Which of 10 hydrogen-doped crystals that contain nitrogen has a change in volume per atom of −0.24 %, within 0.02 %? Candidates were calculated one after another with r2SCAN in VASP 6.6.1.

Earlier calculations provide the distance to the site's neighbours for every candidate, as given below.

```
candidate  crystal structure                     defect  mean distance to neighbours (Å)
MoN                 P6_3/mmc  H-doped, cell of 32 atoms                            2.156
TiN                rock salt  H-doped, cell of 32 atoms                            2.149
Zr2HfN3               I4/mmm  H-doped, cell of 30 atoms                            2.275
ZrHf2N2                  R3m  H-doped, cell of 35 atoms                            2.333
Ta2CN                   Pmma  H-doped, cell of 32 atoms                            2.323
Hf2CN                 P4/mmm  H-doped, cell of 32 atoms                            2.375
TaNb2N3                 Cmcm  H-doped, cell of 24 atoms                            2.205
Zr2HfCN2                P3m1  H-doped, cell of 24 atoms                            2.346
Zr2Ti2CN3               R-3m  H-doped, cell of 32 atoms                            2.284
ZrHfN2                P4/mmm  H-doped, cell of 32 atoms                            2.250
```

Among hydrogen-doped crystals that contain nitrogen, a larger distance to the site's neighbours has mostly gone with a larger change in volume per atom in earlier results. The search was guided by this relation.

The first candidate, H-doped Ta2CN, gives a change in volume per atom of 0.20 %. Next, H-doped TiN was chosen for its smaller distance to the site's neighbours of 2.149 Å, since the previous value was too high. It yields −0.24 %. No other candidates were needed, because this crystal meets the target of −0.24 % within the tolerance.